We searched for the strain along [0001] under uniaxial stress at which Ga2O3 (R-3c) had a volume per atom of 9.63 Å³, allowing a deviation of 0.01 Å³. All runs used PBEsol in Quantum ESPRESSO. We could only run calculations at -2, -1, 0, +1 and +2 %, so we limited the search to these settings.

The first run, at 0 %, gave 9.73 Å³.

At this point the value was too high. We knew that stretching a crystal usually gives it more volume, so we chose -1 % as the next setting, on the side that this pointed to. It gave 9.68 Å³.

A linear estimate from the last two runs put the target near -2.0 %. We used -2 %, the closest setting we could take, and obtained 9.62 Å³.

That result fell within the tolerance of the target, and we ended the search after three runs.